**Screening of crystals of three elements for a target transverse speed of sound**

Calculations with PET-OMat-S in UPET 0.3.1 are performed on one candidate at a time to find which of 9 crystals of three elements has a transverse speed of sound of 2.983 km/s, within 0.060 km/s.

Known values of the mean atomic mass for the candidates are collected in the following table.

```
candidate          mean atomic mass (u)
In2CuSn (P4/mmm)                 102.97
Ga5AsN4 (R3m)                     47.96
Ti2CuRh (P4mm)                    65.55
Al2CoCu (Cmme)                    44.11
Mg3CdTe4 (Cm)                     86.97
Mn4Co3Pd (P4/mmm)                 62.87
AlCo2Rh (Immm)                    61.94
NiPtW2 (Pmmm)                    155.36
CoRu3Si8 (R-3m)                   48.90
```

The choice of candidates was guided by earlier results for crystals of three elements, according to which those with a higher mean atomic mass mostly show a lower transverse speed of sound. A value of 3.586 km/s is found for the first candidate, Al2CoCu. The value is too high, and Ti2CuRh, having a higher mean atomic mass of 65.55 u, is therefore examined. It gives 2.768 km/s. From a straight line through the last two points, the target is expected near a mean atomic mass of 59.91 u. Among those remaining, AlCo2Rh (61.94 u) is nearest, and its calculation gives 3.078 km/s. To lower the result, a crystal with a higher mean atomic mass is selected: Mn4Co3Pd (62.87 u). Its calculation yields 3.007 km/s. This crystal is therefore the one that was sought, and the search was concluded after four runs.